## Biaxial strain in the (0001) plane and the density of Sc2Ga2InN5 (R-3m)

Calculations with PBE in VASP 6.6.1 were used to find at which biaxial strain in the (0001) plane the density of Sc2Ga2InN5 (R-3m) came to 5.976 g/cm³, within 0.010 g/cm³. Runs were possible only at 0, +0.75, +1.5 and +2.25 %.

The starting point was 0 %, where the value came out as 6.184 g/cm³.

The value so far was too high. Since stretching a crystal usually lowers its density, the next run used +0.75 %, which gave 6.112 g/cm³.

From the last two runs, a linear estimate placed the target near +2.17 %. The closest setting that could be used was +2.25 %, where the value was 5.972 g/cm³.

Since this lay within the tolerance, the search was complete.